Among 10 crystals of space group C2/m, we look for one with a shear modulus of 24 GPa, to within 6 GPa. Each candidate is calculated in turn, with PET-OMAD-S in UPET. We start from known values. Earlier calculations give the following formation energies:

```
candidate    formation energy (eV/atom)
K4Ag2AsP                          -0.35
Ca6MgAu                           -0.16
RbYAl8                            -0.04
Hf6CN5                            -1.82
Zr2Hf3N5                          -1.96
Pt4SiGe                           -0.57
NbReSi4                           -0.51
ZrNbN2                            -1.64
HgSn2Pb3Te6                       -0.29
HfMo3N4                           -0.86
```

Earlier results give a guide for crystals of space group C2/m: when the formation energy is higher, the shear modulus is mostly lower. Our first calculation, for Ca6MgAu, gives 12 GPa. Below the target, so we choose HgSn2Pb3Te6, whose formation energy of -0.29 eV/atom is lower, and obtain 18 GPa. This is the crystal we were looking for, found after two runs.